Task: find the biaxial strain in the (10-10) plane at which the density of MgZnO2 (P-6m2) reaches 4.48 g/cm³, within 0.01 g/cm³. Calculations use SevenNet-l3i5+D3(BJ) in SevenNet. The calculations cover -2.25, -1.5, -0.75 and 0 %. No other settings are available.

Run 1 at 0 % gives 4.45 g/cm³.

The last result was too low. The next step follows because stretching a crystal usually lowers its density. It is -1.5 %, which gives 4.51 g/cm³.

The last two points, joined by a straight line, hit the target near -0.75 %. Next run: -0.75 %. Result: 4.48 g/cm³.

The result is close enough to 4.48 g/cm³. The search ends here, after three runs.